Finding the biaxial strain in the (0001) plane that gives Ti3Ta2Nb3C4 (P3m1) a chosen density

Our target is a density of 7.991 g/cm³ for Ti3Ta2Nb3C4 (P3m1), with a tolerance of 0.020 g/cm³. The setting we vary is the biaxial strain in the (0001) plane, and each run uses r2SCAN in VASP 6.6.1. Calculations are available only at the following settings: 0, +1.2, +2.4 and +3.6 %.

A first run at +2.4 % yields 8.138 g/cm³. The next run uses +3.6 %. It was chosen because the value so far is too high and because stretching a crystal usually lowers its density. The result is 7.992 g/cm³. With that, the target is reached within the tolerance and the workflow stops.